Which biaxial strain in the (001) plane brings the mean nearest-neighbour distance of GaBP2 (P-4m2) to 2.126 Å, within 0.002 Å? AM05 calculations in VASP are made at several settings to find out. Runs are available only at 0, +1, +2 and +3 %.

Starting at 0 % gives a value of 2.103 Å.

It is known that stretching a crystal usually moves its atoms apart. The value so far being too low, +2 % was chosen next and gave 2.125 Å.

This meets the target of 2.126 Å within the tolerance, and the search stops after two runs.